The aim is to find the pressure at which Si7Ge3Sn4 (R3m) has a lattice parameter c of 72.00 Å, to within 0.05 Å. Runs are made with MACE-MPA-0 in MACE. The available settings are 0, 1.5, 3 and 4.5 GPa. Runs at other values are not possible.

The first run, at 0 GPa, gives 72.75 Å. Current value: too high. Because pressure usually shortens the lattice parameters, the search moves toward 1.5 GPa. Result: 72.33 Å. From the last two results, a straight line meets the target at roughly 2.7 GPa. The run at 3 GPa, the closest available, gives 71.98 Å. That is close enough to the target 72.00 Å, and the search ends after three runs.

Below is the full list of runs, in the same order as they were made.

| pressure (GPa) | c (Å) |
|---|---|
| 0 | 72.75 |
| 1.5 | 72.33 |
| 3 | 71.98 |